**Search over the share of O replaced by N for a target lattice parameter c of MgZnO2 (Cm)**

Calculations with MACE-MPA-0 in MACE 0.3.16 are used to find the share of O replaced by N at which MgZnO2 (Cm) has a lattice parameter c of 7.740 Å, to within 0.001 Å. No settings other than 0, 5.56, 8.33 and 16.67 % were considered in the runs.

A first run at 0 % gives 7.734 Å. Since the value at the extreme setting was already too low, the search is limited to the settings on one side. 5.56 % is tried next and gives 7.740 Å. This is within the tolerance, and the search is ended.